Setting the volume per atom of Ta3WO8 (Pmmm) through the strain along [100] under uniaxial stress

Which strain along [100] under uniaxial stress gives Ta3WO8 (Pmmm) a volume per atom of 11.809 Å³, within 0.008 Å³? Runs with PBE in VASP settle the question. Calculations are available only at the following settings: -1.6, -0.8, 0, +0.8 and +1.6 %.

Starting at +0.8 %, the value comes out as 11.892 Å³. The result is too high, and because stretching a crystal usually gives it more volume, the next setting is −0.8 %. It yields 11.808 Å³. The target of 11.809 Å³ is thus met within the tolerance, and the search stops here.